We look for the biaxial strain in the (100) plane that brings the in-plane stress of W3MoSe5S3 (Cm) to 1.6 GPa (tolerance 0.3 GPa), calculating with GFN1-xTB in tblite. The available settings are -1.6, -0.8, +0.8 and +1.6 %, and no others.

At -0.8 %, the result is -1.6 GPa. So far the result is too low. We know that more stretching needs more tensile stress. That points to +1.6 %, which gives 3.1 GPa. The linear estimate from the last two runs is about +0.83 %. The closest available setting is +0.8 %, and it gives 1.6 GPa. Close enough to the target of 1.6 GPa. The search ends after three runs.